Among 12 films that contain strontium, one with a band gap of 5.850 eV, within 0.100 eV, is sought. The band gap is obtained with HSE06 in the unnamed plane-wave code, one candidate per run. Earlier calculations give the mean nearest-neighbour distance for every candidate, as shown in the following table.

| candidate | crystal structure | film | mean nearest-neighbour distance (Å) |
|---|---|---|---|
| SrW2O6(010) | C2/m | 13.2 Å | 1.9252 |
| Sr2TiO4(100) | I4/mmm | 5.8 Å | 2.0844 |
| SrAgBiSe3(010) | P2_1/m | 6.3 Å | 2.7116 |
| Sr2ZnAsP(110) | Cmc2_1 | 16.3 Å | 2.6597 |
| SrAlGaSe4(100) | P4/nbm | 3.8 Å | 2.5184 |
| SrMg2As2(11-20) | P-3m1 | 8.8 Å | 2.7201 |
| SrTa2O6(11-20) | P-31m | 7.9 Å | 1.9708 |
| Ba2SrS3(001) | Immm | 13.2 Å | 3.0327 |
| Sr3Al2O6(101) | I4/mmm | 3.7 Å | 1.9874 |
| SrCu2SiS4(100) | I-42m | 6.1 Å | 2.2931 |
| SrNiO3(10-10) | P6_3mc | 18.5 Å | 1.9911 |
| SrZnO2(010) | Pnma | 8.3 Å | 2.0241 |

The candidates are films that contain strontium. For such films that contain strontium, earlier results link a larger mean nearest-neighbour distance with a smaller band gap in most cases. The choice relies on this link. The search starts with Sr2ZnAsP(110), which gives 1.282 eV. To bring the value up, SrTa2O6(11-20) is calculated next, with a smaller mean nearest-neighbour distance of 1.9708 Å. It yields 5.911 eV. The result matches the target of 5.850 eV within the tolerance, so this crystal is the one sought.